Out of 12 crystals of space group R3m that contain nitrogen, I looked for one with an effective hole mass of 0.629 mₑ, within 0.080 mₑ. Each candidate was calculated in turn using PBE in Quantum ESPRESSO 7.5. The table below lists the band gap of each candidate, taken from earlier calculations.

| candidate | band gap (eV) |
|---|---|
| YAlN2 | 1.8 |
| YSc3InN5 | 0.5 |
| Y2ScInN4 | 0.9 |
| Sc4In3N7 | 0.8 |
| AlInB2N4 | 0.8 |
| NaCNO | 4.4 |
| Al8P7N | 0.8 |
| Sc3GaInN5 | 1.1 |
| ScInN2 | 1.2 |
| Y2ScAlN4 | 0.3 |
| Sc2AlGaN4 | 0.8 |
| GeSnN2 | 0.8 |

Previous results indicate that, for crystals of space group R3m that contain nitrogen, those with a larger band gap tend to have a larger effective hole mass as well. I used this to select the candidates.

I began with YAlN2, which gives 2.366 mₑ. Since the result is too high, I moved to Y2ScAlN4, whose band gap is smaller at 0.3 eV, and this gives 0.414 mₑ. A linear estimate based on the last two results suggests a band gap of about 0.5 eV. Of the remaining crystals, YSc3InN5 (0.5 eV) lies nearest to this, and its result is 0.412 mₑ. The result for YSc3InN5 moved away from the target, against the rule of thumb, so the band gap is clearly not all that matters. The search continues below. Since the result is too low, I moved to Sc4In3N7, whose band gap is larger at 0.8 eV, and this gives 0.428 mₑ. As this is too low, a crystal with a larger band gap was needed, and Sc3GaInN5, at 1.1 eV, gives 0.634 mₑ. Since this is within the tolerance, the search ended here with the crystal that was being looked for, having needed five runs.